We have 9 silicon-doped crystals. We want one whose substitution energy is 0.81 eV, give or take 0.10 eV. The substitution energy comes from MACE-MPA-0 calculations in MACE, one crystal after another.

Here is the change in volume per atom for each candidate, taken from earlier calculations.

| candidate | crystal structure | defect | change in volume (%) |
|---|---|---|---|
| Li2GaAu | F-43m | Si-doped, cell of 32 atoms | -0.922 |
| Al2GaBP3N | Amm2 | Si-doped, cell of 32 atoms | 4.671 |
| AlGaIn2O6 | P-6m2 | Si-doped, cell of 30 atoms | -3.747 |
| YN | P6_3/mmc | Si-doped, cell of 48 atoms | 2.372 |
| Ti4SN4O | Cm | Si-doped, cell of 30 atoms | -10.882 |
| AlGaInP3 | Imm2 | Si-doped, cell of 30 atoms | 0.446 |
| RbGa3 | I-4m2 | Si-doped, cell of 24 atoms | -1.087 |
| Mn2As | P4/nmm | Si-doped, cell of 24 atoms | -1.265 |
| AlGaIn4As2P4 | C222 | Si-doped, cell of 24 atoms | -0.526 |

We use a trend from earlier results. In silicon-doped crystals, the substitution energy is mostly higher when the change in volume per atom is larger.

We calculate Si-doped YN first. It gives 4.94 eV. The result is above the target. Next: a crystal with a smaller change in volume per atom, namely Si-doped Ti4SN4O (-10.882 %). Result: 0.84 eV. This crystal meets the target of 0.81 eV. The search ends after two runs.